Screening crystals of space group Cm by mean nearest-neighbour distance

Among 13 crystals of space group Cm, which one reaches a mean nearest-neighbour distance of 2.357 Å within 0.020 Å? The mean nearest-neighbour distance is calculated for a single candidate at a time, using PBEsol in VASP 6.6.1. The table below lists the known mean atomic mass of each candidate.

| candidate | mean atomic mass (u) |
|---|---|
| Al4Co2Ni | 41 |
| Zn5CdSe2S4 | 60 |
| HfTiNbVSi8 | 50 |
| Sn4Pb2TeSe2S3 | 106 |
| Ti3NbSi8 | 38 |
| Ga4AsP3 | 56 |
| B3AsP2 | 28 |
| Ga6As5P | 69 |
| HfVO4 | 49 |
| Zr2HfNb2N5 | 62 |
| Al2Ga3Sb4As | 83 |
| Cd5HgS6 | 80 |
| AlGa6SbAs6 | 73 |

For crystals of space group Cm, earlier results suggest that the mean nearest-neighbour distance is mostly larger where the mean atomic mass is higher. We let this guide the search.

B3AsP2 goes first, with a mean nearest-neighbour distance of 1.969 Å.

The value is too low. Zn5CdSe2S4 has a higher mean atomic mass, namely 60 u, so it comes next, giving 2.357 Å.

This is the crystal we were looking for, and the search ends here.